Screening crystals that contain sulfur for a target mean nearest-neighbour distance

Among 11 crystals that contain sulfur, a crystal with a mean nearest-neighbour distance of 2.4788 Å, within 0.0060 Å, was sought. Candidates were calculated one after another with Stillinger-Weber in LAMMPS.

The search made use of the mean atomic mass, known for every candidate, as listed in the following table.

| candidate | mean atomic mass (u) |
|---|---|
| Zn3CdTe2SeS (Pmm2) | 84.35 |
| Zn6Te3SeS2 (P-4m2) | 76.51 |
| Hg5TeS4 (I-4m2) | 125.88 |
| Cd5SeS4 (Cm) | 76.93 |
| Zn3Hg3TeSe2S3 (P31m) | 98.30 |
| ZnCd4HgS6 (Cm) | 75.66 |
| ZnHg2Te2S (Imm2) | 125.64 |
| Zn2CdHg2S5 (Imm2) | 80.47 |
| Cd5Se4S (Imm2) | 91.00 |
| Cd6Se5S (P31m) | 91.78 |
| Cd8Te4SeS3 (P3m1) | 99.05 |

Previous results for crystals that contain sulfur indicated that the mean atomic mass and the mean nearest-neighbour distance mostly rose together, with a higher mean atomic mass usually meaning a larger mean nearest-neighbour distance. This informed the selection.

The calculation for Cd5SeS4, the first candidate, gave 2.5337 Å. The value exceeded the target, and ZnCd4HgS6, whose mean atomic mass of 75.66 u was lower, was calculated next. It gave 2.4659 Å. The value fell short of the target, and Zn6Te3SeS2, whose mean atomic mass of 76.51 u was higher, was calculated next. It gave 2.4771 Å. This was the crystal that had been sought, and the search ended there.